How the biaxial strain in the (001) plane sets the volume per atom of TiSnS4 (Pc)

To find the biaxial strain in the (001) plane for which the volume per atom of TiSnS4 (Pc) equals 19.6 Å³ within 0.1 Å³, we run a series of PBEsol calculations in GPAW. Runs are only possible at the following settings: -1.2, 0, +1.2 and +2.4 %.

Our first run is at 0 % and gives 19.0 Å³. It is well established that stretching a crystal usually gives it more volume. With the current value too low, the sensible next choice is +1.2 %, and it yields 19.3 Å³.

A linear estimate from the last two results puts the target near +2.4 %. We therefore run at +2.4 %, the closest available setting, and obtain 19.6 Å³. At +2.4 % the result of 19.6 Å³ is close enough to 19.6 Å³, so we stop here after three runs.